Finding the pressure that gives HC5SIO (P2_1/c) a wanted density

At which pressure does the density of HC5SIO (P2_1/c) reach 3.388 g/cm³, within 0.040 g/cm³? We answer this with r2SCAN+D3(BJ) calculations in the unnamed plane-wave code. Keep in mind that runs can be done at 0, 1.5, 3, 4.5 and 6 GPa and nowhere in between.

We start at 0 GPa and get 2.686 g/cm³. Because pressure raises the density, a value that is too low points to 3 GPa. That run gives 3.138 g/cm³. From the last two runs, a linear estimate puts the target at about 4.7 GPa. At 4.5 GPa, the nearest available setting, the result is 3.280 g/cm³. A straight line through the last two runs reaches the target at about 5.6 GPa. The nearest available setting is 6 GPa, which gives 3.403 g/cm³. The result is within the tolerance, so no more runs are needed. The search took four runs.